## Searching crystals of space group P-4m2 for a wanted elastic constant C13

Using PBEsol in Quantum ESPRESSO, the elastic constant C13 was calculated for one candidate at a time, to find which of 14 crystals of space group P-4m2 reaches 52.85 GPa, within 3.00 GPa. Previous calculations already provide the mean nearest-neighbour distance for all candidates. They are collected in the table.

| candidate | mean nearest-neighbour distance (Å) |
|---|---|
| ZnCd2HgSe4 | 2.57 |
| GaInAs2 | 2.51 |
| Al3CuP2Se2 | 2.37 |
| Al2SbP | 2.47 |
| ZnCd2HgS4 | 2.46 |
| HgCdTe2 | 2.82 |
| GaBAs2 | 2.21 |
| ZnCd2HgTe4 | 2.75 |
| Al4Bi3As | 2.66 |
| HfSnC2 | 2.17 |
| HgZnTe2 | 2.69 |
| Cd2TeS | 2.62 |
| Cd3HgS4 | 2.53 |
| MgZnO2 | 1.97 |

The choice is guided by earlier results for crystals of space group P-4m2. In these, crystals with a larger mean nearest-neighbour distance mostly have a lower elastic constant C13.

The first candidate is GaBAs2, whose elastic constant C13 comes out at 61.51 GPa.

Above the target, so the search turns to a larger mean nearest-neighbour distance. For Al3CuP2Se2, with a mean nearest-neighbour distance of 2.37 Å, the result is 63.99 GPa.

With Al3CuP2Se2 the value went the wrong way, contrary to the rule of thumb. Clearly the mean nearest-neighbour distance does not decide everything, and the search goes on. Since the value is too high, the next candidate should have a larger mean nearest-neighbour distance. That is ZnCd2HgS4, at 2.46 Å, and it yields 58.16 GPa.

Drawing a straight line through the two most recent results gives a mean nearest-neighbour distance of roughly 2.54 Å. Among those left, Cd3HgS4 (2.53 Å) is nearest, and its result is 54.79 GPa.

That matches the target of 52.85 GPa, and the search ends with this crystal.